Matching a wanted minimum direct gap within crystals that contain gallium

The goal is a minimum direct gap of 2.066 eV, with a tolerance of 0.070 eV. We go through 12 crystals that contain gallium one at a time and calculate the minimum direct gap with PW91 in VASP 6.6.1. All calculations use structures relaxed beforehand with PBEsol.

The following table gives the mean atomic mass of the candidates, known before the search.

```
candidate	mean atomic mass (u)
GaAlAs2 (Cm)	61.64
Sc4GaInN6 (Pm)	37.37
AlGaO3 (R32)	28.94
Zn2GaCuS4 (I-42m)	49.03
Ga2CuAgO4 (P-6m2)	46.86
LiGaS2 (P-3m1)	35.20
GaAlP2 (R3m)	39.66
AlGa4Sb5 (R3m)	91.47
GaInO3 (R-3)	46.51
AlGaIn4N6 (P3m1)	53.34
Al2Ga4AsP5 (Pmm2)	46.89
CsGaTe2 (C2/c)	114.46
```

Earlier results for crystals that contain gallium show that those with a higher mean atomic mass mostly have a smaller minimum direct gap. This guides the choice of the next candidate. A calculation on AlGaIn4N6 opens the search and returns 0.294 eV. Since the value is too low, the next choice is AlGaO3, with a lower mean atomic mass of 28.94 u. The calculation returns 4.243 eV. A linear estimate from the last two results points to a mean atomic mass near 42.39 u. The closest remaining candidate is GaAlP2, at 39.66 u, and it yields 1.872 eV. From a straight line through the two latest points, the target lies at a mean atomic mass of about 38.78 u. Among the rest, Sc4GaInN6 with 37.37 u is closest. It returns 1.084 eV. With Sc4GaInN6, the result moves the wrong way despite the rule of thumb. Other factors besides the mean atomic mass matter, and the search goes on. Since the value is too low, the next choice is LiGaS2, with a lower mean atomic mass of 35.20 u. The calculation returns 2.071 eV. This crystal is the one the search looks for, so the search ends here.